Calculations with PBEsol in the unnamed code determine the biaxial strain in the (0001) plane at which the maximum zone-centre phonon frequency without LO shift of SiGe (R3m) comes to 466.8 cm⁻¹, within 0.8 cm⁻¹. The accessible settings are limited to -0.5, 0, +0.5 and +1 %.

The search begins at 0 %, giving 461.4 cm⁻¹. The result falls short of the target, and one run cannot show the way, so a run at -0.5 % follows. It yields 466.8 cm⁻¹. The result is within the tolerance, so the search stops here, after two runs.